**Searching films that contain selenium for a given electron affinity**

Find, among 13 films that contain selenium, one with an electron affinity of 3.86 eV within 0.06 eV. Each candidate is calculated in turn with PBE in GPAW 26.7.0. Start from band gap, known for each candidate from earlier calculations.

| candidate | crystal structure | film | band gap (eV) |
|---|---|---|---|
| Sc2Te2Se(11-20) | P-6m2 | 4.4 Å | 0.40 |
| Zn3Se2S(10-10) | P6_3mc | 3.4 Å | 2.28 |
| InCuSeS(010) | Cc | 12.1 Å | 0.49 |
| Sn2Sb2Se5(010) | Cm | 8.9 Å | 0.19 |
| MgCdSe2(10-10) | P6_3mc | 3.7 Å | 2.20 |
| Zn2SeS(11-20) | R3m | 4.0 Å | 2.61 |
| Si4SeO7(110) | – | 12 Å, Se at the surface | 2.88 |
| SnPb2SeS2(010) | Cm | 4.3 Å | 1.43 |
| Cd4PbSe5(100) | Imm2 | 8.9 Å | 1.29 |
| Hg5Te3Se2(100) | Imm2 | 4.6 Å | 1.24 |
| Cs3Na6B3Se2O7(100) | – | 9 Å, Se at the surface | 1.63 |
| CdSe(10-10) | – | 8 Å, Se at the surface | 1.33 |
| LiSbSe2(010) | Cm | 8.6 Å | 0.43 |

For films that contain selenium, earlier results show that those with a larger band gap mostly have a smaller electron affinity, so the choice follows band gap.

First, Sc2Te2Se(11-20). Its electron affinity comes out as 4.59 eV. Too high, so the next pick has a larger band gap: Cd4PbSe5(100), 1.29 eV, giving 3.88 eV. This is the one looked for. It agrees with 3.86 eV within the tolerance.